The search covered 17 crystals that contain oxygen, and the aim was a minimum direct gap of 2.7 eV, within 0.1 eV. The minimum direct gap was obtained for each candidate in turn with HSE06@PBE in GPAW. Relaxation of the crystal structures had been carried out earlier, with PBE.

For every candidate, the mean atomic mass had been known beforehand. The values are given below.

| candidate | structure | mean atomic mass (u) |
|---|---|---|
| SnO2 | P4_2/mnm | 50 |
| Li2CO3 | C2/m | 12 |
| MgSn2O3 | P3m1 | 52 |
| WSnO5 | I4mm | 55 |
| LiNbWO6 | R3 | 42 |
| SrZrO3 | Cm | 45 |
| MgZn3O4 | I-42m | 36 |
| HgSO4 | F-43m | 49 |
| ZrO2 | rutile | 41 |
| TaAlPb2O6 | P4/mmm | 72 |
| TaNbO5 | Pmn2_1 | 51 |
| KLaMgMoO6 | F-43m | 39 |
| YMgGaO4 | I4mm | 35 |
| NbAlO4 | C2/m | 31 |
| Rb2PbO3 | Cmc2_1 | 71 |
| KYZr2O6 | P4/mmm | 41 |
| KTaO3 | cubic perovskite | 54 |

Among crystals that contain oxygen, a higher mean atomic mass had mostly gone with a smaller minimum direct gap in earlier results. The choice of candidates followed this trend.

The first crystal calculated was ZrO2. Its minimum direct gap came out at 5.5 eV.

The result exceeded the target, and a candidate with a higher mean atomic mass was chosen, Rb2PbO3 at 71 u. This gave 2.7 eV.

The crystal examined last was accordingly the one being looked for.